Dependence of the uniaxial stress of LaGa2Ag3O6 (C2/m) on strain along [100] under uniaxial stress

We determine the strain along [100] under uniaxial stress at which the uniaxial stress of LaGa2Ag3O6 (C2/m) reaches 1.580 GPa, within 0.300 GPa, using PBEsol calculations in the unnamed code. Calculations are available only at -2, -1, +1 and +2 %.

Starting at −2 %, we obtain −2.808 GPa. It is known that more stretching needs more tensile stress. As the result was too low, the search moved to +1 % and obtained 1.382 GPa. The target of 1.580 GPa is thus met within the tolerance, and the search stops here.